Runs with HSE06@PBE in GPAW 26.7.0 are made on 13 crystals of space group R3, one candidate at a time, to find one with a band gap of 2.65 eV to within 0.20 eV. Before these calculations, all structures were relaxed with PBEsol.

The mean atomic mass is available for all the candidates, as follows.

```
candidate   mean atomic mass (u)
ZnCdGeSnO6                 46.51
GeSn6C5                    70.41
HfZn2SiO6                  43.33
Nb2PbO6                    54.33
In3BiO6                    64.94
LuAl2GaO6                  39.47
MgHgSi2S6                  47.34
Zn3SeS2                    56.54
LuGaO3                     58.54
AlIn3S6                    56.38
HfZn2GeO6                  47.79
HfZn2SnO6                  52.40
Y3AlO6                     38.97
```

Among crystals of space group R3, a higher mean atomic mass has mostly gone with a smaller band gap in earlier results. The search uses this as a guide.

The first candidate is HfZn2SiO6, and its band gap comes out as 5.40 eV. That is too high, so a crystal with a higher mean atomic mass is next: LuGaO3, whose mean atomic mass is 58.54 u. It gives 5.09 eV. As the result is above the target, the next candidate should have a higher mean atomic mass. GeSn6C5, at 70.41 u, comes out at 0.78 eV. The last two results, joined by a straight line, point to a mean atomic mass of about 65.26 u. Running In3BiO6 (64.94 u), the nearest remaining, gives 2.79 eV. This crystal meets the target of 2.65 eV, so no further candidates need checking.